Which of the tantalum-doped crystals that contain sulfur has the wanted substitution energy?

The goal is a substitution energy of 2.324 eV, within 0.100 eV. There are 11 tantalum-doped crystals that contain sulfur to choose from, and each is calculated with r2SCAN+D3(BJ) in VASP 6.6.1 only when needed. For each candidate, the change in volume per atom was obtained in earlier calculations. The values are collected here.

```
candidate      crystal structure                      defect  change in volume (%)
VS2                     P6_3/mmc  Ta-doped, cell of 24 atoms                 2.110
SnS2                   CdI2 type  Ta-doped, cell of 27 atoms                -0.465
WS2                     P6_3/mmc  Ta-doped, cell of 24 atoms                 0.424
WMoS4                      P-6m2  Ta-doped, cell of 24 atoms                 0.392
ZrHfTeS3                    P3m1  Ta-doped, cell of 24 atoms                -1.942
TiS2                   CdI2 type  Ta-doped, cell of 27 atoms                 0.284
MoSeS                      P-6m2  Ta-doped, cell of 24 atoms                 0.507
Zr2HfTe2Se2S2                 C2  Ta-doped, cell of 27 atoms                -1.897
Hf4Te3Se3S2                 P3m1  Ta-doped, cell of 36 atoms                -1.177
NbWSe3S                     P3m1  Ta-doped, cell of 24 atoms                 1.236
ZrMoS4                       R3m  Ta-doped, cell of 24 atoms                -1.788
```

Among tantalum-doped crystals that contain sulfur, earlier results show that a larger change in volume per atom mostly goes with a lower substitution energy. We use this to choose the next candidate.

The search begins with Ta-doped SnS2, whose substitution energy is -1.204 eV.

Too low. A smaller change in volume per atom is needed, so Ta-doped ZrHfTeS3 (-1.942 %) is next, giving 2.631 eV.

The last two results, joined by a straight line, point to a change in volume per atom of about -1.824 %. Of those left, Ta-doped ZrMoS4 with -1.788 % is nearest. It yields 1.021 eV.

With the value below the target, Ta-doped Zr2HfTe2Se2S2 is chosen for its smaller change in volume per atom of -1.897 %. It yields 2.325 eV.

That is within the tolerance, so this crystal is the answer, found after four runs.